Calculations with LDA in VASP 6.6.1 are used, one candidate at a time, to find which of 13 films that contain antimony reaches an ionisation energy of 4.757 eV, allowing 0.060 eV.

For each candidate the band gap is already known from earlier calculations, and these values are collected in the following table.

\begin{tabular}{lrrr}
\hline
candidate & crystal structure & film & band gap (eV) \\
\hline
Ga2InSbAs2(11-20) & P3m1 & 4.2 Å & 1.3 \\
Al5InSb6(10-10) & P31m & 19.6 Å & 0.8 \\
Ga3SbP2(11-20) & P3m1 & 4.0 Å & 1.5 \\
AlGaSbAs(11-20) & R3m & 8.3 Å & 0.7 \\
Na2YSbF8(11-20) & – & 8 Å, Sb at the surface & 4.7 \\
GaSb(11-20) & wurtzite & 12.8 Å & 0.6 \\
Li3Zn2SbO6(010) & C2/m & 9.0 Å & 2.6 \\
Ga3SbAs2(10-10) & – & 10 Å, Sb at the surface & 0.2 \\
ZnCdSb3I(010) & Cc & 5.0 Å & 0.8 \\
Al5SbAs3P(11-20) & R3m & 8.1 Å & 0.9 \\
Sb4Te3S3(010) & C2/m & 8.2 Å & 0.8 \\
CaZn2Sb2(11-20) & P-3m1 & 4.4 Å & 1.2 \\
AlGa2Sb3(11-20) & P3m1 & 4.3 Å & 1.1 \\
\hline
\end{tabular}

The choice is guided by earlier results for films that contain antimony, in which the band gap and the ionisation energy mostly rise together. The first candidate is AlGaSbAs(11-20), with a calculated ionisation energy of 5.092 eV. Since the result lies above the target, the next candidate should have a smaller band gap. The crystal Ga3SbAs2(10-10), with 0.2 eV, gives 4.293 eV. A linear estimate through the previous two points places the target at a band gap near 0.5 eV. Of the untried candidates, GaSb(11-20) with 0.6 eV lies closest and comes out at 4.802 eV. This meets the target of 4.757 eV within the tolerance, so this crystal is the match, after three runs.